**Finding the biaxial strain in the (001) plane that gives ZrO2 (P4_2/nmc) a chosen density**

At which biaxial strain in the (001) plane does the density of ZrO2 (P4_2/nmc) come to 5.693 g/cm³, within 0.020 g/cm³? Calculations with optB88-vdW in SIESTA answer this. Runs are available only at the following settings: 0, +1.2, +2.4 and +3.6 %.

A first run at 0 % yields 5.930 g/cm³.
Going to +1.2 % is the natural next step, because the value is too high and stretching a crystal usually lowers its density. The run at +1.2 % gives 5.817 g/cm³.
A straight line through the last two runs reaches the target at about +2.5 %. The nearest available setting is +2.4 %, which gives 5.706 g/cm³.
That falls within the tolerance, which completes the search in three runs.

The table below lists all of these runs in the order in which they were made.

| strain (%) | density (g/cm³) |
|---|---|
| 0 | 5.930 |
| 1.2 | 5.817 |
| 2.4 | 5.706 |